Goal: find the share of Zr replaced by Hf at which the maximum zone-centre vibration frequency of La2Zr2O7 (Fd-3m) equals 699.36 cm⁻¹ to within 1.00 cm⁻¹. Method: MACE-MPA-0 calculations in MACE. The available settings are 0, 25, 50, 75 and 100 %. Values between them cannot be run.

Starting at 75 %, the calculation gives 717.69 cm⁻¹.

This is too high. One run does not show which direction to go, so a second run is made at 50 %. It gives 717.45 cm⁻¹.

The last step went the right way but not far enough. The next run is further on, at 25 %. It gives 712.32 cm⁻¹.

That was a step in the right direction, though not far enough. At 0 %, further on, the result is 699.06 cm⁻¹.

The target is reached at 0 %, where the result is 699.06 cm⁻¹. This required four runs.